The biaxial strain in the (0001) plane is sought at which the volume per atom of BaCd2SeC (P3m1) comes to 24.09 Å³, to within 0.05 Å³. Runs use PBE with Quantum ESPRESSO 7.5. Calculations are available only at -1, 0, +1 and +2 %.

At 0 %, the starting point, the result is 24.39 Å³.

The last result is too high. As stretching a crystal usually gives it more volume, the next candidate is -1 %, whose run gives 24.07 Å³.

This is within the tolerance of the target, and the search ends after two runs.